The aim was to find the share of P replaced by As for which the band gap of ZrP2S6 (P4_2/m) equals 1.917 eV within 0.030 eV. All runs used r2SCAN in the unnamed code. Calculations are available only at the following settings: 0, 25, 50, 75 and 100 %.

At 75 %, the calculation gives 1.423 eV. The result is too low. Because one run does not reveal the trend, a further calculation at 25 % was carried out, giving 1.698 eV.

The last step went in the right direction but not far enough, so the next run was made further on, at 0 %. It gives 1.904 eV. The result is within the tolerance, so no further runs were required.